We want the biaxial strain in the (0001) plane at which NiCu3Pt2 (P-3m1) has a strain normal to the plane of 0.79 %, within 0.20 %. To find it, runs are made with MACE-MPA-0 in MACE. A run may be requested at -2, -1, +1 and +2 %, but not at any other setting.

A first calculation at +2 % yields -1.68 %.

As things stand the result is too low. We know that a crystal that is stretched in a plane usually gets thinner across it, and this points towards -1 %. That setting gives 0.83 %.

The result falls within the tolerance, so no further runs are needed. In all, two runs were made.

If we interpolate between the runs, the value of exactly 0.79 % corresponds to about -0.95 %.